I look for a volume per atom of 19.23 Å³, within 0.30 Å³, among 13 crystals of space group P-6m2 that contain tin. Each candidate is calculated separately with PBE in SIESTA.

The mean atomic mass is known in advance for all candidates:

```
candidate,mean atomic mass (u)
Hf4CdSnC2,121.14
Ni4SiSn,63.59
CuPd2Sn,98.77
Ti4AlSnC2,45.15
BaPtSn,150.37
Cu2SnBi,113.70
Cu2PdSn,88.06
Zr4CdSnC2,77.50
Mg6AlSn,36.44
Cu2AgSn,88.42
ZnSnN2,53.03
Ni2CuSn,74.91
AgPd2Sn,109.86
```

My choice follows earlier results for crystals of space group P-6m2 that contain tin, in which the volume per atom is mostly larger where the mean atomic mass is higher. Starting with Cu2PdSn: 17.43 Å³. Below target. The next choice is CuPd2Sn, with a higher mean atomic mass of 98.77 u, giving 18.69 Å³. A linear estimate gives a mean atomic mass of about 103.36 u. Among the remaining candidates, AgPd2Sn is closest with 109.86 u. It gives 20.31 Å³. I found no match. From the results so far and the rule behind the search, the crystal I want should have a mean atomic mass between 98.77 u and 109.86 u, but none of the untried candidates falls in that range. The closest was CuPd2Sn, at 18.69 Å³.